Calculations with PBEsol in Quantum ESPRESSO locate the share of Se replaced by Te that brings the formation energy of Sn3Se4S2 (single layer) to -0.13 eV/atom, within 0.01 eV/atom. The runs are restricted to 0, 25, 50, 75 and 100 %.

The search starts at 25 %, with -0.29 eV/atom. This is too low, and the direction is not yet known, so a second run is made at 0 %, giving -0.36 eV/atom. A linear estimate places the target at about 82 %. The run at the nearest setting, 75 %, yields -0.19 eV/atom. Continuing in the same direction to 100 % gives -0.13 eV/atom. As this lies within the tolerance, no further runs are needed. The search took four runs.

The table below gives every run in sequence.

| share replaced (%) | formation energy (eV/atom) |
|---|---|
| 25 | -0.29 |
| 0 | -0.36 |
| 75 | -0.19 |
| 100 | -0.13 |